## What pressure gives TiC (rock salt) the mean nearest-neighbour distance we want?

The aim is to find the pressure that gives TiC (rock salt) a mean nearest-neighbour distance of 2.1340 Å, within 0.0010 Å. This is worked out with a series of calculations using MS2 in GPAW. Runs are possible at 0, 3, 6 and 12 GPa, and at no other settings.

A first calculation at 0 GPa yields 2.1633 Å.

Physics gives a clear hint here, since pressure usually brings the atoms closer together. As the value so far is too high, the next step is 3 GPa, which yields 2.1554 Å.

The linear estimate from the last two runs is about 11.1 GPa. The nearest setting to that is 12 GPa, and the run there gives 2.1337 Å.

That is close enough, and the search ends.